## Status of the search among crystals of space group I-4m2 for a wanted maximum zone-centre phonon frequency without LO shift

My aim is a crystal among 9 crystals of space group I-4m2 with a maximum zone-centre phonon frequency without LO shift of 268.51 cm⁻¹, give or take 20.00 cm⁻¹. I run MACE-MPA-0 calculations in MACE for one candidate after another. Before choosing, I collected the bulk modulus of each candidate from earlier calculations, as shown in the following table.

```json
[
  {"candidate": "ScTaO4", "bulk modulus (GPa)": 165.1},
  {"candidate": "Cd5TeSe2S2", "bulk modulus (GPa)": 42.6},
  {"candidate": "MgZn4S5", "bulk modulus (GPa)": 67.8},
  {"candidate": "TiSiO4", "bulk modulus (GPa)": 207.1},
  {"candidate": "SrFePdGe2", "bulk modulus (GPa)": 69.8},
  {"candidate": "TaNbB2O8", "bulk modulus (GPa)": 237.9},
  {"candidate": "LaTaGe2O8", "bulk modulus (GPa)": 170.0},
  {"candidate": "In5AsP4", "bulk modulus (GPa)": 65.7},
  {"candidate": "SmGa2FeNi", "bulk modulus (GPa)": 73.6}
]
```

Among crystals of space group I-4m2, earlier results show that a higher bulk modulus mostly goes with a higher maximum zone-centre phonon frequency without LO shift. I let this guide which candidate to try.

The first calculation, for MgZn4S5, gives 372.35 cm⁻¹.

Above target, so the next candidate is Cd5TeSe2S2, with a lower bulk modulus of 42.6 GPa. It gives 247.87 cm⁻¹.

A straight line through the last two results puts the target at a bulk modulus of about 46.8 GPa. Of the remaining candidates, In5AsP4 comes nearest (65.7 GPa), and it gives 317.26 cm⁻¹.

None of my three runs produced the crystal I was after. The results and the search rule place its bulk modulus between 42.6 GPa and 65.7 GPa, and no untried candidate on my list has a value there. The closest was Cd5TeSe2S2, with 247.87 cm⁻¹.